Using rev-vdW-DF2 in Quantum ESPRESSO, we search for the biaxial strain in the (0001) plane at which the mean nearest-neighbour distance of BN (P-6m2) equals 1.420 Å, give or take 0.002 Å. Calculations are available only at -3, -2, -1 and 0 %, so the answer has to be one of these settings.

The first run, at 0 %, gives 1.450 Å. The value so far is too high. Since stretching a crystal usually moves its atoms apart, the next setting to try is −2 %, which gives 1.421 Å. That is close enough to 1.420 Å, and the search stops after two runs.